## A prescribed mean nearest-neighbour distance for ScAl3N4 (Pm-3m) and the pressure required to reach it

It is asked at which pressure the mean nearest-neighbour distance of ScAl3N4 (Pm-3m) reaches 2.0737 Å, within 0.0020 Å. The question is answered by calculations with PBE in the unnamed code. The settings open to calculation are restricted to 0, 4, 8 and 12 GPa.

A value of 2.1079 Å results from the first run, at 0 GPa. Because the current result is too high and pressure usually brings the atoms closer together, the search proceeds to 8 GPa. The value found there is 2.0850 Å.

From a straight line through the two most recent results, the target is expected at about 11.9 GPa. At 12 GPa, the closest setting available, 2.0747 Å is obtained. The tolerance is thereby met, and no further runs are needed.